### Which of the point defects in crystals that contain sulfur has the wanted substitution energy

Using LDA in SIESTA, we calculate the substitution energy of 15 point defects in crystals that contain sulfur one at a time until one reaches 3.7 eV, within 0.2 eV. For reference, the table lists the change in volume per atom of each candidate, taken from earlier calculations.

```
candidate  crystal structure                                                                defect  change in volume (%)
CdHgTeS                  R3m                                            Cu-doped, cell of 28 atoms                 -2.47
WMoSe2S2               P-6m2                                            Nb-doped, cell of 24 atoms                  0.55
ZrMoS4                 P-6m2                                            Ti-doped, cell of 24 atoms                 -1.93
HgS              zinc blende                                            Li-doped, cell of 32 atoms                 -2.11
Cd2SeS                  P3m1  Cu-doped, −2.4% biaxial strain in the (0001) plane, cell of 36 atoms                 -1.11
Mo2Te3S                 P3m1                                             P-doped, cell of 24 atoms                 -0.31
Mg3SeS2                 P3m1                                            As-doped, cell of 24 atoms                  1.70
VW2MoS8                 Pmm2                                            Fe-doped, cell of 24 atoms                 -1.77
TaMoSe2S2               P3m1                                            As-doped, cell of 24 atoms                  0.50
HfNbS4                  P2/m                                            Sb-doped, cell of 24 atoms                  4.20
WMoTeS3                 P3m1                                             P-doped, cell of 24 atoms                 -0.64
CdS                 wurtzite  P-doped, +0.75% biaxial strain in the (0001) plane, cell of 36 atoms                  0.02
WS2                 P6_3/mmc                                            Ir-doped, cell of 24 atoms                  0.46
CdHgS2                   R3m                                            Al-doped, cell of 28 atoms                 -0.46
W2TeSe2S                P3m1                                            As-doped, cell of 24 atoms                 -0.67
```

Since earlier results for point defects in crystals that contain sulfur show that a larger change in volume per atom mostly comes with a higher substitution energy, we choose the next candidate with this in mind.

1. As-doped TaMoSe2S2 is calculated first, and its substitution energy is 2.6 eV.
2. As this falls short, the next choice is As-doped Mg3SeS2, whose change in volume per atom of 1.70 % is larger, and its result is 3.7 eV.

This is the crystal we were looking for, so the search ends here after two runs.